### Which biaxial strain in the (001) plane brings the band gap of WMoO6 (Pm) to a set value

The question is which biaxial strain in the (001) plane gives WMoO6 (Pm) a band gap of 1.79 eV, to within 0.04 eV, and it is answered by revPBE calculations in SIESTA. The geometries were taken from an earlier relaxation with rVV10, a method different from the one used here. Here the available settings are -3, -1.5, 0, +1.5 and +3 %, and results exist for no others.

A first calculation at 0 % yields 1.34 eV. This is too low, and with a single run it is not clear which way to go, so a second run is made at −3 %. It gives 0.88 eV. A linear estimate based on the last two runs gives about +2.9 %. The nearest possible setting, +3 %, yields 1.77 eV. The result agrees with 1.79 eV to within the tolerance, and no further runs are needed.